Sought: one of 13 crystals that contain lithium with a volume per atom of 17.14 Å³, within 0.60 Å³. Candidates are calculated one at a time with PBE in VASP 6.6.1. Known mean atomic mass of the candidates:

```
candidate	mean atomic mass (u)
LiMg2Sn2 (P-3m1)	58.6
Li3SiS2 (R-3m)	18.8
Li3S2 (P-3m1)	17.0
LiBH3 (Imma)	4.2
LiSc2 (R-3m)	32.3
Li4PbBi (F-43m)	74.0
Li3Sc (P6_3/mmc)	16.4
LiS3 (P6/mmm)	25.8
LiP2 (P6_422)	23.0
Li3GeN (R3m)	21.5
LiH (WC type)	4.0
LiTmH4 (Pmmm)	30.0
LiBe (CsCl type)	8.0
```

Earlier results for crystals that contain lithium show that a higher mean atomic mass mostly goes with a larger volume per atom. This guides the choice of candidates.

The first candidate is Li3S2, with a volume per atom of 15.84 Å³. The result lies below the target, so Li3GeN is tried next, as its mean atomic mass is higher (21.5 u). It gives 12.51 Å³. Li3GeN gives a result further from the target, contrary to the rule of thumb. So more than mean atomic mass matters. Since the result was too low, we chose LiSc2, with a higher mean atomic mass of 32.3 u. It gave 22.82 Å³. Following a linear estimate, the target should lie at a mean atomic mass of about 26.4 u. No remaining crystal is closer to this than LiS3, at 25.8 u. Its result is 20.93 Å³. This is too high, so the next candidate has a lower mean atomic mass: LiP2, with 23.0 u. It gives 16.94 Å³. That is close enough to the target, and this crystal is the one looked for.